Our goal: tune the biaxial strain in the (11-20) plane until the volume per atom of MgNi3O4 (Pm-3m) comes to 9.589 Å³, to within 0.030 Å³. Each run is a rigid-ion Morse calculation done in LAMMPS. The settings we can run are -2.4, -1.2, 0, +1.2 and +2.4 %, and those are the only ones available to us.

First we try 0 %. The result is 9.273 Å³.

The value so far is too low. We know that stretching a crystal usually gives it more volume, so the next setting should be on the side this points to. That is +2.4 %, and it gives 9.584 Å³. Close enough, so no further runs are needed.